The task is to find, among 15 crystals of space group R3m, one with a Young's modulus within 7.00 GPa of 189.10 GPa. Each candidate requires a separate MACE-MPA-0 calculation in MACE.

For each candidate, the volume per atom is available from earlier calculations. The values are these:

\begin{tabular}{lr}
\hline
candidate & volume per atom (Å³) \\
\hline
GaBP2 & 15.8 \\
Sn4Te3S5 & 27.9 \\
GaIn4As2P3 & 26.8 \\
Zr3Sn2Pb5O15 & 15.0 \\
YSc2Al2P5 & 18.4 \\
Rb4ZnAsP & 40.5 \\
Ge4Sn & 25.6 \\
CoNi3Cu4 & 11.4 \\
CuAgIBr & 29.6 \\
Al8Sb4As3P & 25.9 \\
AlGa4In3As8 & 26.0 \\
MgAl3GaCuO8 & 10.0 \\
Al3In2As3P2 & 24.4 \\
Al2Ga3Bi2P3 & 25.5 \\
Hf2Ta3V2C7 & 10.9 \\
\hline
\end{tabular}

Rule from earlier results, limited to crystals of space group R3m: a larger volume per atom mostly goes with a lower Young's modulus. This rule guides the choice. Run 1: Zr3Sn2Pb5O15, 104.08 GPa. The result falls short of the target. The next candidate has a smaller volume per atom: MgAl3GaCuO8 (10.0 Å³), giving 206.17 GPa. From a straight line through the two latest results, the volume per atom sought is about 10.8 Å³, so Hf2Ta3V2C7, whose volume per atom of 10.9 Å³ is nearest among those remaining, is calculated next. It gives 508.06 GPa. Contrary to the guide, Hf2Ta3V2C7 moves the result away from the target. The volume per atom is therefore not the only factor, and the search goes on. Since the value lies above the target, CoNi3Cu4 is chosen for its larger volume per atom of 11.4 Å³. It yields 187.81 GPa. This is the crystal sought. The search is complete after four runs.